The task is to find the strain along [100] under uniaxial stress at which W3Mo (P2/m) has a volume per atom of 15.487 Å³, within 0.009 Å³, using LDA in SIESTA. Calculations are available only at the following settings: -1.5, -0.75, 0, +0.75 and +1.5 %.

The first run, at 0 %, gives 15.396 Å³.

The result is too low, and because stretching a crystal usually gives it more volume, the next setting is +1.5 %. It yields 15.486 Å³.

The target of 15.487 Å³ is thus met within the tolerance, and the search stops here.